Determining the biaxial strain in the (0001) plane needed for a given density of HfSeS (P3m1)

We wish to determine the biaxial strain in the (0001) plane that brings the density of HfSeS (P3m1) to 6.957 g/cm³, to within 0.008 g/cm³. The calculations are made in VASP 6.6.1 with PBE+D3(BJ). Only the settings 0, +0.5, +1 and +1.5 % are available for the calculations.

At 0 %, the calculated value is 7.011 g/cm³. Our result is too high, and we use what is known to decide the next step. As stretching a crystal usually lowers its density, the appropriate setting is +1 %. With it we obtain 6.901 g/cm³. If we draw a straight line through the last two runs, it meets the target at roughly +0.49 %. We therefore take the nearest available setting, +0.5 %, and obtain 6.955 g/cm³. Since this value is close enough to the target of 6.957 g/cm³, the search is complete. It took three runs.

The table below lists all the runs described above, in the order in which they were carried out.

```
strain (%),density (g/cm³)
0,7.011
1,6.901
0.5,6.955
```